The task was to find which of 11 crystals that contain phosphorus had a density of 3.446 g/cm³, within 0.100 g/cm³. The density was calculated with PBE in VASP 6.6.1 for one candidate at a time. Before the search, the mean atomic mass of every candidate was already known. The values are listed here.

| candidate | mean atomic mass (u) |
|---|---|
| Si2P3 (Pm-3m) | 29.82 |
| NaP3 (P-31m) | 28.98 |
| InP2 (R-3m) | 58.92 |
| Ca2P (antifluorite) | 37.04 |
| FeP3 (Cu3Au type) | 37.19 |
| Ga3PN2 (P3m1) | 44.69 |
| AlGa2P3 (Imm2) | 43.23 |
| Al3TlP4 (Pm) | 51.15 |
| As3P2 (P-3m1) | 57.34 |
| AlB2P3 (P4/mmm) | 23.59 |
| IrP (rock salt) | 111.60 |

Previous results for crystals that contain phosphorus pointed to a higher density in those with a higher mean atomic mass, and this served as the guide for the search.

The first candidate was Al3TlP4, whose density came out at 3.777 g/cm³. That was too high, so a crystal with a lower mean atomic mass came next: Ga3PN2, whose mean atomic mass was 44.69 u. It gave 5.097 g/cm³. Against expectation from the rule of thumb, the value for Ga3PN2 moved away from the target, so other factors besides mean atomic mass played a part. The search was continued. Since the value was too high, the next candidate had a lower mean atomic mass. This was Si2P3, with a mean atomic mass of 29.82 u, and it gave 2.739 g/cm³. A linear estimate from the last two results placed the target near a mean atomic mass of 34.28 u. The closest remaining candidate was Ca2P (37.04 u), which gave 2.305 g/cm³. Ca2P did not follow the rule of thumb, and its result ended further from the target. The mean atomic mass therefore did not fully decide the outcome, and we carried on. With the result too low, we chose AlGa2P3, whose mean atomic mass of 43.23 u was higher. Its calculation gave 3.439 g/cm³. This was the crystal in question, found after five runs.